Search over pressure for a wanted maximum zone-centre phonon frequency without LO shift of ZnGeN2 (R3m)

The maximum zone-centre phonon frequency without LO shift of ZnGeN2 (R3m) is to reach 808.6 cm⁻¹ within 2.0 cm⁻¹. The pressure needed is found by calculations with PBEsol in VASP. Only the settings 0, 2.5, 5, 7.5 and 10 GPa are available for runs.

At 0 GPa: 766.5 cm⁻¹. Since the first run, at an extreme setting, fell short, the remaining candidates all lie on one side. 2.5 GPa gives 778.3 cm⁻¹. The last two runs, joined by a straight line, put the target near 8.9 GPa. At 10 GPa, the closest setting available: 813.5 cm⁻¹. The runs at 2.5 GPa and 10 GPa bracket the target. Next, 7.5 GPa between them, giving 803.0 cm⁻¹. The available settings cannot reach 808.6 cm⁻¹ within tolerance. It falls between the results for the neighbours 7.5 GPa and 10 GPa, of which 10 GPa is nearer at 813.5 cm⁻¹. Linear interpolation suggests a setting of about 8.8 GPa.

Below are all runs, in the order they were made.

```json
[
  {"pressure (GPa)": 0, "max. phonon at Γ, no LO shift (cm⁻¹)": 766.5},
  {"pressure (GPa)": 2.5, "max. phonon at Γ, no LO shift (cm⁻¹)": 778.3},
  {"pressure (GPa)": 10, "max. phonon at Γ, no LO shift (cm⁻¹)": 813.5},
  {"pressure (GPa)": 7.5, "max. phonon at Γ, no LO shift (cm⁻¹)": 803.0}
]
```